Let's find, for TiTaSi4 (C2/m), the biaxial strain in the (001) plane at which the density is 6.466 g/cm³, allowing 0.008 g/cm³ either way. The calculations are done with MACE-MPA-0 in MACE. Before guessing, remember that the setting can only be -0.5, 0, +0.5 and +1 %, because those are the runs we are able to do.

At 0 %, the first calculation comes out at 6.529 g/cm³. So far the result is too high. We know that stretching a crystal usually lowers its density. That points us to +0.5 %, which comes out at 6.488 g/cm³. A straight line through the last two runs hits the target at about +0.77 %. The nearest available setting is +1 %, and there we get 6.448 g/cm³. So the search ends without a hit. +0.5 % and +1 % are neighbours, and 6.466 g/cm³ falls between their results, but neither is within the tolerance. The closer one is +1 %, at 6.448 g/cm³. A straight line between the two reaches 6.466 g/cm³ at about +0.78 %.